Formation energy across crystals that contain gallium: a targeted search

The question is which of 13 crystals that contain gallium reaches a formation energy of -0.6546 eV/atom to within 0.0400 eV/atom. Candidates are calculated one after another with r2SCAN in GPAW 26.7.0.

The mean nearest-neighbour distance of each candidate is known from earlier calculations and is listed below.

\begin{tabular}{lr}
\hline
candidate & mean nearest-neighbour distance (Å) \\
\hline
Ga4SbAs3 (Cm) & 2.4834 \\
GaCuSeS (Pmm2) & 2.3273 \\
MgScGa (half-Heusler) & 2.7970 \\
GaIn5As6 (P-4m2) & 2.6008 \\
ScGaN2 (P3m1) & 2.0000 \\
YGa6 (Pm-3m) & 2.5650 \\
Ga2Mo (P6\_3/mmc) & 2.5195 \\
Ga4SbAs3 (Pmm2) & 2.4829 \\
GaAlP2 (P-4m2) & 2.3710 \\
Ga2InBi2Sb (P3m1) & 2.7276 \\
Al2Ga3InSb6 (P3m1) & 2.6749 \\
Nb3Ga (Pm-3n) & 2.6577 \\
GaS (I4/mcm) & 2.4808 \\
\hline
\end{tabular}

Among crystals that contain gallium, earlier calculations indicate that a larger mean nearest-neighbour distance usually goes with a higher formation energy, and the search is guided accordingly. The search starts with ScGaN2, which gives -1.1876 eV/atom. Since the value lies below the target, GaCuSeS is chosen for its larger mean nearest-neighbour distance of 2.3273 Å. Its result is -0.6343 eV/atom. The result matches the target of -0.6546 eV/atom, so this crystal is the one looked for, found after two runs.